# Share of Br replaced by Cl and the mean nearest-neighbour distance of Zn2PBr (P3m1)

For Zn2PBr (P3m1), we look for the share of Br replaced by Cl at which the mean nearest-neighbour distance equals 2.3347 Å within a tolerance of 0.0010 Å. The answer is found by running r2SCAN+D4+SOC calculations in the unnamed plane-wave code at several settings. Because runs are possible only at 0, 33.3, 66.7 and 100 %, any setting outside this list lies beyond what the data set can address.

The search begins at 100 %, where the result is 2.3259 Å.

The search began at one end of the settings, where the result turned out too low. Only one direction was left open after that, and the following run, at 33.3 %, gave 2.3442 Å.

A linear estimate from the last two runs places the target near 68 %, so the next run is made at the nearest available setting, 66.7 %. It yields 2.3349 Å.

The run at 66.7 % gives 2.3349 Å, which meets the target of 2.3347 Å. In all, three runs were needed.